Among 10 crystals that contain hafnium, I looked for one with a Fermi velocity of 7.83 ×10⁵ m/s, within 0.30 ×10⁵ m/s, calculating the Fermi velocity with WC in GPAW 26.7.0 for one candidate at a time. The table below lists the mean atomic mass of each candidate, which was known beforehand:

```
candidate         mean atomic mass (u)
HfWB (P3m1)                      124.4
HfTaC2 (P4/mmm)                   95.9
HfN (rock salt)                   96.2
HfWC2 (P-6m2)                     96.6
HfCu (CsCl type)                 121.0
ZrHfN2 (P4/mmm)                   74.4
HfAu2 (I4/mmm)                   190.8
Hf2Au (I4/mmm)                   184.7
HfTaGe2 (P4/mmm)                 126.2
HfWC (P3m1)                      124.8
```

Earlier results for crystals that contain hafnium show that those with a higher mean atomic mass mostly have a lower Fermi velocity. I used this to guide the choice of candidates.

Starting with HfCu, I obtained a Fermi velocity of 2.63 ×10⁵ m/s. To bring the value up, the next crystal needed a lower mean atomic mass. I took ZrHfN2, with 74.4 u, and the result was 10.39 ×10⁵ m/s. A linear estimate from the last two results gives a mean atomic mass of about 89.8 u. The closest remaining candidate is HfTaC2, with 95.9 u, which gave 7.97 ×10⁵ m/s. That result identifies the crystal I was looking for, and no further candidates were examined.